**Setting the lattice parameter b of HgH4C3I2N (P-1) by adjusting the pressure**

Using PET-OMat-S+D3(BJ) as run in UPET, calculations are performed for HgH4C3I2N (P-1) at several values of the pressure until its lattice parameter b lies within 0.05 Å of 8.06 Å. Only the settings 0, 2, 4 and 8 GPa are available for the runs.

The initial run is made at 4 GPa and gives 7.76 Å.

Pressure usually shortens the lattice parameters, as is known from physics. With the current value too low, this fixes the side on which the next setting lies, and 0 GPa was therefore run. Its result was 8.49 Å.

By a linear estimate from the two most recent runs, the target lies at about 2.4 GPa. The calculation at the nearest available setting, 2 GPa, gives 8.05 Å.

With this result the target of 8.06 Å is met within the tolerance, and the search ends.

The following table gathers the runs described above and gives them in the order in which they were done.

<table>
<tr><th>pressure (GPa)</th><th>b (Å)</th></tr>
<tr><td>4</td><td>7.76</td></tr>
<tr><td>0</td><td>8.49</td></tr>
<tr><td>2</td><td>8.05</td></tr>
</table>